## Searching crystals that contain cobalt for a wanted band gap on the k-point mesh

The question: which of 12 crystals that contain cobalt has a band gap on the k-point mesh of 1.01 eV, within 0.10 eV? The band gap on the k-point mesh is calculated with PBE+U in VASP, one candidate at a time. A gap below 0.1 eV counts as zero.

The mean atomic mass is available for all candidates:

| candidate | structure | mean atomic mass (u) |
|---|---|---|
| Gd2CoGe2 | C2/m | 104 |
| Ca2InCoO5 | Cc | 37 |
| MnFe3Co2O8 | R-3m | 33 |
| GdCo6Ge6 | Cmcm | 73 |
| Na2Co2O3F2 | C2 | 28 |
| ZnCr4CoO8 | F-43m | 33 |
| Gd3Ga3CoPd2 | P-6 | 106 |
| SrCrCo4O7 | Cmc2_1 | 37 |
| VCoAg2O4 | P2/c | 49 |
| RbCoSnF7 | Cmcm | 40 |
| NaCrCoF6 | P4_2nm | 28 |
| MnCoO3 | R-3 | 32 |

Earlier results on crystals that contain cobalt help here. Where the mean atomic mass is higher, the band gap on the k-point mesh is mostly smaller. The next candidate is chosen on this basis.

The first candidate is SrCrCo4O7. Its band gap on the k-point mesh comes out as 0.68 eV.

Below the target, so we move to a lower mean atomic mass. Na2Co2O3F2 (28 u) yields 1.18 eV.

The linear estimate from the last two results is a mean atomic mass of about 31 u. Among the remaining candidates, MnCoO3 is nearest, with 32 u. The result is 1.07 eV.

This is the crystal we wanted. No further candidates are needed.